**Screening crystals of 5 elements for a wanted effective electron mass**

The question is which of 12 crystals of 5 elements has an effective electron mass of 2.51 mₑ, within 0.03 mₑ. The effective electron mass is calculated for one candidate at a time with PBEsol in GPAW.

The band gap values below come from earlier calculations, one for each candidate.

```
candidate	structure	band gap (eV)
Cs3RbAg2Bi2F12	P-4m2	2.46
KNaTaNbO6	Pmmm	1.83
Al4In8SbAsP10	Cm	0.66
Rb2CaSnIBr5	Pmmm	0.97
Al3Ga2InAs3P3	Cm	1.28
HfTiSiSnO8	Pmmm	1.41
SnPbSb2Cl2O4	Amm2	1.57
ScAlGaInO6	R3	3.06
CsRbSnI5F	Imm2	0.50
Al3Ga5Te2Se2S4	P1	1.26
CsRbTlBiCl6	F-43m	1.64
BaSr2TiWO8	R3m	3.43
```

For crystals of 5 elements, earlier results show that those with a larger band gap mostly have a larger effective electron mass. That helps decide which candidate to try next.

1. First up is ScAlGaInO6, and its effective electron mass is 0.34 mₑ.
2. Since the result is too low, I moved to a crystal with a larger band gap, namely BaSr2TiWO8 (3.43 eV), which gives 2.50 mₑ.

That is within tolerance, so this crystal is the answer to the search.